### Thickness of a film with (10-10) faces required for a given surface energy of GaN (wurtzite)

Calculations with PBE in VASP 6.6.1 are used to find the thickness of a film with (10-10) faces that brings the surface energy of GaN (wurtzite) to 1.565 J/m² within 0.002 J/m². Only the following settings can be evaluated: 5.6, 8.4, 11.2 and 13.9 Å.

An initial run is made at 11.2 Å and gives 1.561 J/m².

The value is too low, and one run alone does not indicate the direction of change. A second run at 13.9 Å gives 1.566 J/m².

This satisfies the tolerance, and the search is concluded.